### Finding the biaxial strain in the (001) plane that gives AlAgSiS4 (I-4) a chosen birefringence

The question here is at which biaxial strain in the (001) plane the birefringence of AlAgSiS4 (I-4) reaches -0.0216, to within 0.0010. We answer it with N12 calculations in VASP 6.6.1. We can run calculations at -0.5, 0, +0.5 and +1 % and at no other settings.

The search begins with a run at 0 %, giving -0.0078.

This is above the target. With only one point, the direction is not yet clear, so we try +1 % next, which gives -0.0209. The result lies within the tolerance, which ends the search after two runs.